The task is to find which of 11 films with (100) faces that contain tellurium has an electron affinity of 4.11 eV, to within 0.03 eV. Calculations with PBEsol in VASP 6.6.1 give the electron affinity of one candidate at a time.

The following table reports the band gap of each candidate as known from earlier calculations.

| candidate | crystal structure | film | band gap (eV) |
|---|---|---|---|
| TeO2(100) | P4_32_12 | 9.6 Å | 2.66 |
| SnPb2TeSe2(100) | Imm2 | 4.4 Å | 0.97 |
| Mg5Zn10Te9S6(100) | – | 11 Å, S at the surface | 1.34 |
| NaLiGa2Te4(100) | I-4 | 13.5 Å | 1.51 |
| CdHg4Te5(100) | I-4m2 | 6.9 Å | 0.79 |
| Cd2Hg3Te4Se(100) | Imm2 | 6.8 Å | 0.97 |
| Te8Se(100) | C2 | 14.8 Å | 0.51 |
| Te2Se(100) | C2 | 10.8 Å | 0.59 |
| Sc2GeTe4(100) | I-4m2 | 14.6 Å | 0.45 |
| MgZn2Te2Se(100) | Imm2 | 8.5 Å | 1.97 |
| Zn5Te2S3(100) | C2 | 17.8 Å | 1.16 |

The choice follows a trend from earlier results for films with (100) faces that contain tellurium: those with a larger band gap mostly have a smaller electron affinity. First in line is Te8Se(100), with a calculated electron affinity of 4.25 eV. Too high, so we pick a crystal with a larger band gap. The choice is CdHg4Te5(100), at 0.79 eV, which gives 4.13 eV. This crystal is the one the search looks for, so the search ends.